### Screening films that contain indium by work function

We look among 10 films that contain indium for one whose work function is 5.15 eV, to within 0.05 eV. Each candidate is calculated separately with PBEsol in VASP 6.6.1. Earlier calculations give the mean nearest-neighbour distance for each candidate, as follows.

| candidate | crystal structure | film | mean nearest-neighbour distance (Å) |
|---|---|---|---|
| Ga2InSb2As(100) | I-4m2 | 5.5 Å | 2.7650 |
| InAgBi(010) | Imm2 | 10.6 Å | 2.9988 |
| GaInN2(10-10) | R-3m | 3.6 Å | 2.0359 |
| In3Sb2As(11-20) | P-3m1 | 8.2 Å | 2.8163 |
| CaIn(100) | I4/mmm | 7.3 Å | 3.1429 |
| InPd(110) | CsCl type | 6.9 Å | 2.7604 |
| InAg2Au(11-20) | P3m1 | 6.0 Å | 2.7486 |
| Ti3In(0001) | P6_3/mmc | 7.1 Å | 2.8473 |
| Sc2AlIn2N5(100) | C2/m | 18.3 Å | 2.1429 |
| Zr2InNi2(100) | P4/mbm | 3.6 Å | 2.5164 |

Earlier results for films that contain indium show that those with a larger mean nearest-neighbour distance mostly have a smaller work function. That guides the choice here. The first run, for InAg2Au(11-20), gives 4.33 eV. The result is below the target, so we move to a smaller mean nearest-neighbour distance. Sc2AlIn2N5(100) has 2.1429 Å and gives 5.12 eV. So this is the crystal we were looking for.